# Adjustment of the density of AlN (wurtzite) by variation of biaxial strain in the (10-10) plane

At which biaxial strain in the (10-10) plane does AlN (wurtzite) attain a density of 3.311 g/cm³, within 0.008 g/cm³? The question was addressed by a series of PBEsol calculations in VASP. Calculations are available only at -3.6, -2.4, -1.2 and 0 %.

At 0 %, the first calculation yielded 3.253 g/cm³.

It is known that stretching a crystal usually lowers its density. Because the current value is too low, -1.2 % was chosen next, and it yielded 3.307 g/cm³. With 3.307 g/cm³ at -1.2 %, the target is met, and the search ends after two runs.